Our task is to find the biaxial strain in the (0001) plane at which ZnCd5Te6 (P31m) has a density of 5.604 g/cm³, within 0.010 g/cm³. We shall do this by running PET-MAD-S 1.6 calculations in UPET. Each calculation has to use one of the settings listed here: -2, -1, 0, +1 and +2 %.

The first run, at 0 %, gives 5.671 g/cm³.

At the moment the value is too high. It helps to recall that stretching a crystal usually lowers its density. Following this, we choose +1 %, and the result is 5.604 g/cm³.

This is within the tolerance, so the search ends here.